Task: find the share of O replaced by S at which the volume per atom of Li3AlGa2O6 (C2/m) reaches 8.863 Å³, within 0.400 Å³. Calculations with PBEsol in Quantum ESPRESSO answer this. The available settings are limited to 0, 16.7, 50, 83.3 and 100 %. No other values can be run.

The search begins at 100 %, with a result of 15.964 Å³. The first run already used a setting at the end of the range, and its value came out too high. That leaves only the settings on one side of it, so the next run uses 83.3 %. It gives 14.998 Å³. The last step went the right way but not far enough. The next run, at 50 %, gives 12.909 Å³. Right direction, too short a step. At 0 % the result is 8.585 Å³. The target is met within the tolerance, which ends the search.